Adjusting the lattice parameter b of Sb2Te3 (R-3m) by varying the share of Te replaced by Se

For Sb2Te3 (R-3m), the share of Te replaced by Se is to be found at which the lattice parameter b comes to 4.0825 Å ± 0.0080 Å. Each setting is calculated with rev-vdW-DF2 in VASP. Within this protocol, a run can be made at each of 0, 33.3, 66.7, 83.3 and 100 %, and at no setting outside this list.

A first calculation at 0 % returns 4.3162 Å.

The value obtained at the extreme setting used first is too high. This leaves only the settings on one side to be examined, beginning with 66.7 %, for which the calculation gives 4.1483 Å.

A straight line through the last two runs reaches the target at about 93 %. The nearest available setting is 100 %, which gives 4.0604 Å.

Between 66.7 % and 100 % the value crosses the target. Trying 83.3 %, a setting in that interval, gives 4.1023 Å.

The target of 4.0825 Å is bracketed by the neighbouring settings 83.3 % and 100 %, but it is reached by neither of them within the tolerance. The smaller deviation belongs to 83.3 %, with 4.1023 Å. Drawing a straight line between the two results, the target would lie at about 91 %.